At which share of Cl replaced by Br does the density of AgCl (rock salt) reach 5.640 g/cm³, within 0.040 g/cm³? GFN1-xTB calculations in tblite 0.8.0 answer this. No setting other than 0, 25, 50, 75 and 100 % can be run.

Run one, at 0 %: 5.479 g/cm³. Since the first run sat at the edge of the available settings and fell short of the target, the search can move in one direction only. 25 % comes next and yields 5.668 g/cm³. That result meets the target of 5.640 g/cm³ within the tolerance. The search stops after two runs. An interpolation between runs puts the setting for exactly 5.640 g/cm³ near 21.3 %.